**A search of single layers for a given band gap**

Among 11 single layers, one with a band gap of 1.54 eV, within 0.10 eV, is sought. Calculations use TPSS in VASP, one candidate per run.

The candidates and their mean nearest-neighbour distances, from earlier calculations:

<table>
<tr><th>candidate</th><th>mean nearest-neighbour distance (Å)</th></tr>
<tr><td>MoTeSe</td><td>2.6093</td></tr>
<tr><td>BiSbTe3</td><td>3.0724</td></tr>
<tr><td>WMoTeSeS2</td><td>2.4913</td></tr>
<tr><td>AlBN2</td><td>1.5386</td></tr>
<tr><td>AlB3N4</td><td>1.5010</td></tr>
<tr><td>Al3BN4</td><td>1.6229</td></tr>
<tr><td>CdSn5O6</td><td>2.1805</td></tr>
<tr><td>NiCl2</td><td>2.3993</td></tr>
<tr><td>Sn3Se2S4</td><td>2.6127</td></tr>
<tr><td>BiSb3Te4S2</td><td>2.9395</td></tr>
<tr><td>AlN</td><td>1.8005</td></tr>
</table>

Earlier results for single layers show that those with a larger mean nearest-neighbour distance mostly have a smaller band gap. This guides the choice of the next candidate.

First run: MoTeSe, giving 1.36 eV. WMoTeSeS2 follows, chosen for its smaller mean nearest-neighbour distance of 2.4913 Å. Result: 1.40 eV. Linear estimate: mean nearest-neighbour distance near 2.0783 Å. The nearest remaining candidate, CdSn5O6 at 2.1805 Å, gives 1.70 eV. Estimating linearly, the target corresponds to a mean nearest-neighbour distance of about 2.3463 Å. NiCl2, at 2.3993 Å, is run next and gives 1.51 eV. This is close enough to 1.54 eV. The crystal sought has been found after four runs.